For V2WCN2 (Amm2), the aim is a mean nearest-neighbour distance of 2.129 Å within 0.001 Å, reached by varying the biaxial strain in the (001) plane. The runs use PET-OMat-S in UPET 0.3.1. Calculations are available only at the settings 0, +1.5, +3 and +4.5 %.

A first calculation at 0 % yields 2.114 Å. Physical reasoning fixes the next step. The present value is too low, and stretching a crystal usually moves its atoms apart, so the search continues with +3 %, giving 2.128 Å. The target of 2.129 Å is thereby met within the tolerance, and the search ends after two runs.